## Screening of crystals that contain scandium for a set refractive index

Which of 12 crystals that contain scandium has a refractive index of 2.627, within 0.040? The refractive index is calculated with PBEsol in VASP 6.6.1, one candidate at a time.

Values of the minimum direct gap from earlier calculations are collected below for all candidates.

```
candidate,structure,minimum direct gap (eV)
ScAgO2,R-3m,2.7
NaScF4,R-3m,6.3
CsScSe2,R-3m,1.9
ScF3,R-3c,6.2
YScH6O6,P-6,4.0
ScInO3,P6_3/mmc,2.3
ScNiAs,half-Heusler,1.3
ScCl3,P6_3/m,3.1
Sc3GaN4,P-43m,1.9
Sr2ScTaO6,P4/mmm,1.4
ScZn2Al3O8,R-3m,3.6
Sc2Ge2O7,C2/m,4.4
```

Guiding the choice here is a trend from earlier results for crystals that contain scandium, in which a larger minimum direct gap mostly comes with a lower refractive index.

The first candidate is YScH6O6, with a refractive index of 1.916. Since the result is too low, ScInO3 is chosen for its smaller minimum direct gap (2.3 eV). It gives 2.163. Too low. Next comes ScNiAs, whose minimum direct gap is smaller at 1.3 eV, and it gives 4.174. Too high. Next comes CsScSe2, whose minimum direct gap is larger at 1.9 eV, and it gives 2.639. This matches the target of 2.627 within the tolerance, and after four runs the crystal sought has been found.